# Finding the pressure at which Zn3GaNi3Sb (Amm2) reaches a wanted mean nearest-neighbour distance

I want the pressure at which Zn3GaNi3Sb (Amm2) has a mean nearest-neighbour distance of 2.517 Å, to within 0.002 Å. To find it, I run SevenNet-l3i5 calculations in SevenNet 0.13.0. The settings available to me are 0, 4, 8 and 12 GPa, and nothing in between.

At 0 GPa I obtain 2.549 Å. 8 GPa is the next setting I try, because the value is too high and pressure usually brings the atoms closer together. It yields 2.516 Å. The result lies within the tolerance, and I end the search.